To find which of 12 crystals that contain arsenic has a longitudinal speed of sound of 4.47 km/s within 0.10 km/s, we run PBE calculations in VASP, one candidate at a time. The table below summarizes what earlier calculations give for the mean nearest-neighbour distance of each candidate.

| candidate | structure | mean nearest-neighbour distance (Å) |
|---|---|---|
| CaCd2As2 | P-3m1 | 2.8072 |
| Al3Ga2Sb4As | Imm2 | 2.6418 |
| AlInAs2 | P-4m2 | 2.5415 |
| B6AsP2N3 | P31m | 1.7106 |
| Ga2In3Sb2As3 | R3m | 2.6313 |
| Al2Ga3Sb2As3 | I-4m2 | 2.5468 |
| CaNbAsO6 | P312 | 1.9473 |
| Sr2AsH | P4/mmm | 2.7297 |
| Al3AsN2 | P3m1 | 1.9972 |
| Ga2BAs3 | P3m1 | 2.2857 |
| Al4SbAs2P | P-42m | 2.4732 |
| GaIn2As2P | P3m1 | 2.5561 |

Earlier results for crystals that contain arsenic show that those with a larger mean nearest-neighbour distance mostly have a lower longitudinal speed of sound, which helps guide the choice here.

We begin with Al4SbAs2P, whose longitudinal speed of sound comes out as 5.75 km/s.

That is too high, so we turn to a crystal with a larger mean nearest-neighbour distance: Sr2AsH, whose mean nearest-neighbour distance is 2.7297 Å. It gives 4.21 km/s.

A linear estimate through the two most recent results gives a mean nearest-neighbour distance of about 2.6864 Å. Of the candidates still available, Al3Ga2Sb4As lies nearest at 2.6418 Å, and its result is 4.49 km/s.

This crystal fits the target of 4.47 km/s, which ends the search.